The search looks for the share of In replaced by Al that brings the heat capacity at 300 K of InP (zinc blende) to 22.19 J/(K·mol of atoms) within 0.09 J/(K·mol of atoms), using PET-OMAD-S calculations in UPET. Each run must use one of the following settings: 0, 25, 50, 75 and 100 %.

Run 1 at 75 %: 21.27 J/(K·mol of atoms). The result lies below the target, and a single run gives no direction. The run at 100 % gives 20.73 J/(K·mol of atoms). The linear estimate from the last two runs is about 32 %. The next run uses the nearest available setting, 25 %, and gives 22.24 J/(K·mol of atoms). With this result inside the tolerance, the search for 22.19 J/(K·mol of atoms) is complete.